The aim is to find the share of Se replaced by Te at which GeSnSe4 (single layer) has a formation energy of -0.1544 eV/atom, within 0.0100 eV/atom. Method: PBEsol in GPAW 26.7.0. Calculations can be done at 0, 25, 50, 75 and 100 % and at no other setting.

Starting at 0 % gives -0.2230 eV/atom.

Starting at the extreme setting left a value that is too low. Every remaining setting lies on one side. The next run uses 50 % and gives -0.0602 eV/atom.

By a straight line through the last two points, the target lies at about 21 %. 25 % is the nearest setting and gives -0.1525 eV/atom.

This is within the tolerance of the target, so the search ends.